**Selecting crystals of space group C2/m that contain oxygen by their maximum zone-centre phonon frequency without LO shift**

Calculations with SevenNet-0+D3(BJ) in SevenNet were used to find which of 9 crystals of space group C2/m that contain oxygen has a maximum zone-centre phonon frequency without LO shift of 1056.30 cm⁻¹, within 10.00 cm⁻¹. We calculated one candidate at a time.

The table below lists the mean nearest-neighbour distance of each candidate, taken from earlier calculations.

```
candidate  mean nearest-neighbour distance (Å)
ScAlO3                                   1.833
LuGaO3                                   1.916
ScInO3                                   2.059
LaAlSi2O7                                1.712
HfNbO4                                   1.977
ScGaO3                                   1.897
Li2V4O11                                 1.754
HfTi2SiO8                                1.869
La2ScAlO6                                2.026
```

Among crystals of space group C2/m that contain oxygen, a larger mean nearest-neighbour distance mostly goes with a lower maximum zone-centre phonon frequency without LO shift, according to earlier results. We use this to guide the search.

For the first candidate, ScAlO3, the maximum zone-centre phonon frequency without LO shift came out as 758.21 cm⁻¹.

To raise the result, the next candidate needed a smaller mean nearest-neighbour distance. LaAlSi2O7, with 1.712 Å, gave 1050.79 cm⁻¹.

It is therefore the crystal that was looked for. The search required two runs.